This section determines the biaxial strain in the (100) plane at which the strain normal to the plane of CoNiCuPt (Pmmm) equals -0.91 % to within 0.20 %, using LDA calculations in the unnamed code. Within the present scheme, calculations are possible exclusively at -1.5, -0.75, +0.75 and +1.5 %.

At +1.5 %, the first calculation yields -1.85 %. The current value is too low. It is known that a crystal that is stretched in a plane usually gets thinner across it. The search therefore moves to -0.75 %, which yields 0.93 %. The straight line through the two most recent results meets the target at roughly +0.74 %. At +0.75 %, the nearest setting that can be used, the calculation gives -0.93 %. The target, -0.91 %, is thus reached within the tolerance after three runs.